This page tracks a search through 14 crystals of four elements for an elastic constant C44 of 34.66 GPa within 5.00 GPa, with each candidate calculated separately in UPET 0.3.1 at the PET-OMAD-S+D3(BJ) level.

For each candidate, the mean nearest-neighbour distance is known from earlier work, and the table below summarises it.

\begin{tabular}{lr}
\hline
candidate & mean nearest-neighbour distance (Å) \\
\hline
Y2Al5InN8 (R-3m) & 2.1194 \\
NaAlSi2N4 (I-4) & 1.8197 \\
NaInCd2Se4 (I-42m) & 2.6020 \\
Ga4InSb3As2 (I-4m2) & 2.5412 \\
Cd5Te2Se2S (R3m) & 2.6082 \\
AlGa5As4P2 (R3) & 2.3731 \\
Al5SbAs2P2 (I-4m2) & 2.4189 \\
ScAl2InN4 (P-42m) & 1.9562 \\
GaBiSO6 (P312) & 1.7868 \\
YScAl2N4 (R-3m) & 2.1352 \\
AlBAsN (R3m) & 1.7772 \\
Ga4SbAs2P (P-42m) & 2.4123 \\
Sc2AlGa2N5 (R3m) & 2.1161 \\
LiInCd2Se4 (I-42m) & 2.5182 \\
\hline
\end{tabular}

Since earlier results for crystals of four elements show that those with a larger mean nearest-neighbour distance mostly have a lower elastic constant C44, we let the mean nearest-neighbour distance guide which candidate comes next. Starting with Sc2AlGa2N5, the elastic constant C44 is 142.67 GPa. The target lies below this value. The next crystal should have a larger mean nearest-neighbour distance, and Cd5Te2Se2S, at 2.6082 Å, is chosen. Its result is 10.51 GPa. Drawing a straight line through the two latest results suggests a mean nearest-neighbour distance of roughly 2.5183 Å. The closest remaining crystal is LiInCd2Se4, at 2.5182 Å, which yields 20.01 GPa. A linear estimate based on the last two results points to a mean nearest-neighbour distance of about 2.3794 Å. Among the candidates still open, AlGa5As4P2 (2.3731 Å) is nearest, giving 32.31 GPa. Since the result agrees with the target value, 34.66 GPa, within the tolerance, this is the crystal we wanted.